Consider Ta3V3GaGe (R3). Calculations with PET-MAD-S 1.6 in UPET are used to find the biaxial strain in the (10-10) plane at which its strain normal to the plane equals 0.668 %, to within 0.100 %. We are restricted to the settings -1.5, -0.75, +0.75 and +1.5 %, and no other runs can be performed.

We begin at +0.75 % and obtain -0.738 %. So far the value is too low. Since a crystal that is stretched in a plane usually gets thinner across it, the next setting should lie on the side that corrects this, and we therefore try -0.75 %, which gives 0.706 %. This falls within the tolerance, and with it the search ends after two runs in all.